The volume per atom of ZnGa4CdO8 (F-43m) is to be brought to 10.394 Å³, within 0.040 Å³. The required share of Ga replaced by Al is found by runs with PBEsol, done in Quantum ESPRESSO 7.5. Calculations can be carried out at 0, 25, 50, 75 and 100 %, and at no other settings.

The first run is made at 75 %. It gives 10.260 Å³.

This is too low. From one run, the direction is not known. So a second run is made at 50 %. It gives 10.480 Å³.

Between 50 % and 75 %, no further settings are available. The target of 10.394 Å³ falls between their results, but neither is within the tolerance. The closer value, 10.480 Å³, is given by 50 %. By a straight line between the two results, the target would be reached at about 60 %.